Pressure as a control on the volume per atom of Al2BAsN4 (Cm)

The aim here is to find the pressure at which Al2BAsN4 (Cm) attains a volume per atom of 9.259 Å³, to within 0.010 Å³. The volume per atom is computed with PBEsol in VASP. Calculations are available only at the following settings: 0, 2, 4 and 6 GPa.

The first run, at 0 GPa, gives 9.447 Å³. The current value is too high, and the physics offers a clear guide here: pressure lowers the volume per atom. Following this, the search turns to 2 GPa, where the value is 9.348 Å³. From a linear estimate based on the last two runs, the target should lie near 3.8 GPa. A run at the nearest available setting, 4 GPa, gives 9.253 Å³. With the result now inside the tolerance, the search ends. It required three runs in all.